At what number of layers does the minimum direct gap of MoS2 (R3m) reach 1.79 eV, within 0.01 eV? Calculations with PBE+D3(BJ) in VASP answer this. Runs are available only at 1, 2, 3 and 4 layers.

The search starts at 2 layers. The result there is 1.70 eV.

Too low. A single run cannot show the direction, so 4 layers is tried next. It gives 1.55 eV.

The last change took the value further from the target. The next setting is 1 layer, in the other direction. It gives 1.79 eV.

The search ends here, after three runs. The result is within the tolerance.